Target: a minimum direct gap of 1.49 eV for YScN2 (C2/m), within 0.01 eV. The setting varied is strain along [010] under uniaxial stress, and each run uses HSE06 in VASP. The crystal structures had been relaxed beforehand with r2SCAN. Calculations are restricted to -4.5, -3, -1.5 and 0 %, with no values in between.

First run: 1.67 eV at 0 %. The first run used a setting at one end of the available range, and its value was too high. Only settings on one side therefore remain, and the next is -3 %, which gives 1.49 eV. That meets the target of 1.49 eV within the tolerance, and the search stops after two runs.